Among 12 crystals that contain tellurium, one is sought whose formation energy equals −0.56 eV/atom to within 0.05 eV/atom. Calculations with PET-MAD-S 1.6 in UPET are made for a single candidate at a time. The search is guided by the mean atomic mass, which is already known for all candidates:

```
candidate           mean atomic mass (u)
HgTe (zinc blende)                164.09
Ge2SnTe2Se (P-3m1)                 99.69
Cs2TeI6 (Fm-3m)                   128.31
ScAuTe2 (P4/mmm)                  124.28
BeSn2Pb2Te5 (P4mm)                129.88
Zn3HgTe2S2 (P3m1)                  89.51
SrAu4TeC (R3m)                    145.02
Hg4TeSe3 (Pmm2)                   145.86
Cd3HgTe2Se2 (P3m1)                118.87
Zr4Te3SeS4 (R3m)                   79.58
Mg3CdTeSeS2 (Pmm2)                 57.00
Pb2Bi2Te5 (Cm)                    163.37
```

For crystals that contain tellurium, previous results indicate that the formation energy is mostly higher where the mean atomic mass is higher, and the search makes use of this.

A first calculation, for Mg3CdTeSeS2, returns −1.26 eV/atom. Since the result is below the target, Ge2SnTe2Se is chosen next for its higher mean atomic mass of 99.69 u. Its result is −0.11 eV/atom. Drawing a straight line through the two latest results gives a mean atomic mass of about 82.99 u. Zr4Te3SeS4, with 79.58 u, is the nearest of those remaining and gives −1.50 eV/atom. A straight line through the two most recent results gives an estimated mean atomic mass of 93.18 u for the target. Zn3HgTe2S2, whose mean atomic mass of 89.51 u is the nearest available, gives −0.57 eV/atom. With this the search is complete after four runs: this is the crystal required.